The target was a band gap of 1.82 eV, within 0.20 eV. The candidates were 10 crystals that contain lithium. I calculated one at a time, with LDA in ABINIT 10.8.3. The structures were relaxed first, with r2SCAN. These calculations used them as they were. The table lists the mean atomic mass of each candidate. These values were known beforehand.

```
candidate           mean atomic mass (u)
Li4Ag2BiSb (P-4m2)                    72
Li3ClO (Pm-3m)                        14
Li4GeCO6 (C2)                         17
K3LiO2 (Pn-3m)                        26
LiBO2 (P2_1/c)                        12
LiInO2 (R-3m)                         38
Li2TiN2 (P-3m1)                       18
LiPt2Sn (P6_3/mmc)                   129
Li2HfN2 (P-3m1)                       44
Li2AgBi (F-43m)                       83
```

For crystals that contain lithium, earlier results show a clear trend. A higher mean atomic mass usually means a smaller band gap. So I picked candidates with that in mind.

The first candidate was LiInO2. Its band gap came out at 2.32 eV.

Too high. Next was Li4Ag2BiSb, with a higher mean atomic mass of 72 u. The result was 0.00 eV.

The last two results, on a straight line, call for a mean atomic mass near 45 u. Among the remaining crystals, Li2HfN2 is closest with 44 u. Its result was 1.82 eV.

That matches 1.82 eV within the tolerance. This is the one. It took three runs.